### Controlling the band gap of Hf2CN4 (P-3m1) with the biaxial strain in the (0001) plane: a worked exercise

We want the biaxial strain in the (0001) plane at which Hf2CN4 (P-3m1) has a band gap of 3.476 eV. A deviation of up to 0.004 eV is acceptable. The calculations use HSE06 in the unnamed plane-wave code. The calculations are limited to the settings 0, +1, +2 and +3 %.

The first run is at 0 %. It gives 3.532 eV.

The first setting lies at the end of the range. Its value is too high. So the search continues on the one side that is left, with +2 %. This gives 3.476 eV. That is close enough to 3.476 eV. No further run is needed.